A search of films that contain zinc for a specified ionisation energy

Which of 17 films that contain zinc has an ionisation energy of 6.038 eV, within 0.040 eV? We calculated the ionisation energy with PBE in Quantum ESPRESSO 7.5, one candidate at a time.

The following table gives the band gap of the candidates, taken from earlier calculations.

```
candidate,crystal structure,film,band gap (eV)
Zn3Te2S(100),I-4m2,4.2 Å,1.79
ZnHg2Se2S(010),Cm,6.3 Å,1.05
ZnF2(001),rutile,7.9 Å,3.54
MgZn3SeS3(11-20),R3m,7.9 Å,2.46
Zn3Se2S(10-10),P6_3mc,3.4 Å,2.28
MgZnTe2(110),Pmc2_1,3.9 Å,2.45
LiZnSb(10-10),P6_3mc,7.7 Å,0.26
ZnSiN2(010),Pna2_1,9.5 Å,2.41
ZnCd2Te3(11-20),P3m1,4.6 Å,2.02
ZnCdO2(010),Cm,3.4 Å,1.44
Zn2CdS3(100),I-4m2,7.9 Å,1.96
Mg2ZnCdO4(11-20),P3m1,5.0 Å,1.76
Zn4S3O(10-10),–,"13 Å, O at the surface",1.61
MgZnSe2(11-20),R3m,6.2 Å,2.24
MgZn4SeS4(11-20),R3m,5.9 Å,2.60
HgZnTe2(11-20),R3m,4.5 Å,1.62
Zn4CdSe5(11-20),R3m,8.2 Å,1.68
```

Earlier results establish a tendency within films that contain zinc: those with a larger band gap mostly have a higher ionisation energy. The candidates were chosen with this in mind. The search started with ZnHg2Se2S(010), whose ionisation energy comes out as 5.579 eV. With the value below the target, the search moved to ZnCdO2(010), a crystal with a larger band gap (1.44 eV), which gives 5.647 eV. Since the result is too low, Zn3Te2S(100), whose band gap is larger at 1.79 eV, was calculated next, giving 5.234 eV. The outcome for Zn3Te2S(100) does not follow the rule of thumb, suggesting that the band gap accounts for only part of the variation. To raise the result, we selected a crystal with a larger band gap: MgZn4SeS4(11-20), at 2.60 eV. Its calculation yields 6.135 eV. Fitting a straight line to the last two points, the target corresponds to a band gap near 2.51 eV. MgZn3SeS3(11-20), at 2.46 eV, is the nearest candidate left and yields 6.035 eV. This agrees with the target of 6.038 eV within the tolerance, so this crystal is the one sought, identified after five runs.